### Adjusting the mean nearest-neighbour distance of LaIO (P4/nmm) by varying the share of La replaced by Y

The aim of this experiment is to find the share of La replaced by Y at which LaIO (P4/nmm) has a mean nearest-neighbour distance of 2.68 Å, with a tolerance of 0.01 Å. The runs use PBE+D3(BJ) in VASP. Within this protocol, a run can be made at each of 0, 25, 50, 75 and 100 %, and at no setting outside this list.

We begin at 0 %, which yields 2.75 Å.

The value obtained at the extreme setting used first is too high. This leaves only the settings on one side to be examined, beginning with 25 %, for which the calculation gives 2.67 Å.

The result lies close enough to the target of 2.68 Å, and the search stops after two runs.

Interpolation between the calculated points suggests that 2.68 Å is met exactly at about 21.9 %.